Target density of CoCu (R-3m): search over strain along [11-20] under uniaxial stress

Sought: the strain along [11-20] under uniaxial stress that gives CoCu (R-3m) a density of 8.870 g/cm³, within 0.005 g/cm³. All runs were made with MACE-MPA-0 in MACE. No settings other than -1.5, -0.75, 0, +0.75 and +1.5 % were considered in the calculations.

The first run, at +0.75 %, gives 8.858 g/cm³.

The next run used 0 %, which gave 8.883 g/cm³. This setting was chosen on the side indicated by physics, since stretching a crystal usually lowers its density and the preceding value was too low. Between the neighbouring settings 0 % and +0.75 % the result passes through the target 8.870 g/cm³, but neither setting gives a value within the tolerance. A straight line through the two results meets the target at about +0.39 %. The closer setting is +0.75 %, with 8.858 g/cm³.